At which biaxial strain in the (0001) plane does the in-plane stress of WMoS4 (P-6m2) reach -3.657 GPa, within 0.700 GPa? Calculations with PBE+D3(BJ) in GPAW answer this. Runs could be performed at -2.4, -1.2, +1.2 and +2.4 % and at no other settings.

The search begins at +1.2 %, which gives 3.365 GPa. The value so far was too high. Since more stretching needs more tensile stress, the next run moved to -1.2 %, which gave -3.675 GPa. The result falls within the tolerance, which concluded the search. By interpolation, the value would be exactly -3.657 GPa at about -1.19 %.